Worked example: which strain along [1-100] under uniaxial stress yields the wanted band gap for MgCd2Se3 (P3m1)

The band gap of MgCd2Se3 (P3m1) depends on the strain along [1-100] under uniaxial stress. We look for the strain along [1-100] under uniaxial stress at which it equals 0.788 eV, within 0.008 eV. All runs use PBEsol in VASP 6.6.1. Only the settings 0, +1.5, +3 and +4.5 % are available for the calculations.

The first run is at 0 %. It gives 0.945 eV.
The first setting lies at the end of the range. Its value is too high. So the search continues on the one side that is left, with +1.5 %. This gives 0.897 eV.
A straight line through the last two runs reaches the target at about +4.9 %. The nearest available setting is +4.5 %. It gives 0.785 eV.
The tolerance is met. The search took three runs.

Here are all the runs in a single table. The rows follow the sequence of the work.

| strain (%) | band gap (eV) |
|---|---|
| 0 | 0.945 |
| 1.5 | 0.897 |
| 4.5 | 0.785 |